## Which of the crystals that contain boron reaches the wanted volume per atom?

This page follows a search among 10 crystals that contain boron for a volume per atom of 9.284 Å³, within 0.500 Å³. Each candidate gets its own PBEsol calculation in VASP 6.6.1. Below, each candidate comes with its known mean atomic mass.

```json
[
  {"candidate": "Al4BSb2As3 (Imm2)", "mean atomic mass (u)": 59},
  {"candidate": "Ga2MoB2 (Imm2)", "mean atomic mass (u)": 51},
  {"candidate": "ScB2P3 (Cmcm)", "mean atomic mass (u)": 27},
  {"candidate": "In2B3N5 (R3m)", "mean atomic mass (u)": 33},
  {"candidate": "NaAuB2Te4 (I422)", "mean atomic mass (u)": 94},
  {"candidate": "InB2P3 (Cmcm)", "mean atomic mass (u)": 38},
  {"candidate": "Na2GaBC2 (P-6m2)", "mean atomic mass (u)": 25},
  {"candidate": "B8AsP3N4 (R3m)", "mean atomic mass (u)": 19},
  {"candidate": "BaBC7 (Amm2)", "mean atomic mass (u)": 26},
  {"candidate": "Ti2GaB (P6_3/mmc)", "mean atomic mass (u)": 44}
]
```

Earlier results for crystals that contain boron suggest a rule of thumb. If the mean atomic mass is higher, the volume per atom is mostly larger as well, and this steers the search.

We start with InB2P3, which gives 18.626 Å³.

The result is too high. Next comes Na2GaBC2, whose mean atomic mass is lower at 25 u, and it yields 12.446 Å³.

Since the value is too high, we try B8AsP3N4, which has a lower mean atomic mass (19 u). It gives 8.943 Å³.

This crystal meets the target of 9.284 Å³, so the search ends after three runs.